**The pressure at which KInPd (half-Heusler) reaches a target density**

Target: a density of 5.600 g/cm³ for KInPd (half-Heusler), within 0.030 g/cm³, reached by adjusting the pressure. Method: PBE, in Quantum ESPRESSO. We can perform runs at 0, 1.5, 3 and 4.5 GPa, but at no other settings.

A first calculation at 0 GPa returns 4.974 g/cm³. Because pressure raises the density, a result that is too low tells us which side to search next. The protocol takes 1.5 GPa and obtains 5.209 g/cm³. The last two runs, joined by a straight line, point to roughly 4.0 GPa. The closest setting that can be used is 4.5 GPa, and it yields 5.591 g/cm³. This value satisfies the tolerance, so the protocol stops at this point.